Question: which of 10 crystals of space group F-43m reaches a band gap of 2.833 eV, within 0.100 eV? Candidates are taken one by one and calculated with rSCAN in VASP. All structures used here come from an earlier relaxation with PBEsol. The mean atomic mass of each candidate is already known and is listed below.

```
candidate   mean atomic mass (u)
BaZrPt4                   168.15
CsRbTeI6                  123.04
MnNiRhSn                   83.81
CsRbHfI6                  128.70
CaTaBiO6                   58.44
LiInFe4O8                  33.80
BaCaZrTiO6                 41.25
InAu4Sb                   170.74
CsRbGeI6                  116.93
CaTaSbO6                   48.75
```

Earlier results for crystals of space group F-43m show that those with a higher mean atomic mass mostly have a smaller band gap. This guides the choice of the next candidate. First calculated: InAu4Sb, giving 0.000 eV. The value falls short, so the next choice is CaTaBiO6, with a lower mean atomic mass of 58.44 u. It comes out at 1.442 eV. That is below the target, so the next candidate has a lower mean atomic mass: BaCaZrTiO6, at 41.25 u. It gives 2.869 eV. This crystal is the one that was looked for, so the search stops here.